**Control of mean nearest-neighbour distance in Pt (fcc) by thickness of a film with (001) faces**

At which thickness of a film with (001) faces does the mean nearest-neighbour distance of Pt (fcc) come to 2.776 Å, within 0.001 Å? This question is addressed by PBE calculations performed with GPAW 26.7.0. Runs are available exclusively at 6, 9.9, 13.9 and 17.9 Å, and no intermediate settings were examined.

A first run is performed at 13.9 Å and gives 2.784 Å.

With the result too high and only one point available, the trend cannot be inferred, so we also calculate at 9.9 Å, obtaining 2.776 Å.

The target is reproduced within the tolerance, and the search terminates at this point.